## Selecting from crystals of space group P4mm that contain germanium by transverse speed of sound

The workflow calculates the transverse speed of sound of 10 crystals of space group P4mm that contain germanium, one at a time. It stops when a result lies within 0.040 km/s of 3.956 km/s. The calculations use PET-MAD-S 1.6 in UPET 0.3.1. The table below gives the known volume per atom of each candidate. The values are taken from earlier calculations.

```
candidate  volume per atom (Å³)
Zr2Ge2PI                 21.573
WMoSi2Ge2                14.149
TaWSi2Ge2                14.616
NbWSi2Ge2                14.721
TiWGe2                   15.531
Ta2Si3Ge                 14.701
TiMoGe2                  15.541
Zr2Ge2PCl                18.357
Zr2Ge2PBr                18.995
W2Si3Ge                  13.757
```

In earlier results for crystals of space group P4mm that contain germanium, the volume per atom and the transverse speed of sound mostly move in opposite directions. Candidates with a larger volume per atom are therefore expected to have a lower transverse speed of sound. This guides the choice.

TaWSi2Ge2 is calculated first. It gives 3.658 km/s.

The target is higher than this result. The next choice is W2Si3Ge, whose volume per atom is smaller, at 13.757 Å³. It gives 3.972 km/s.

This crystal meets the tolerance. The search among candidates is complete.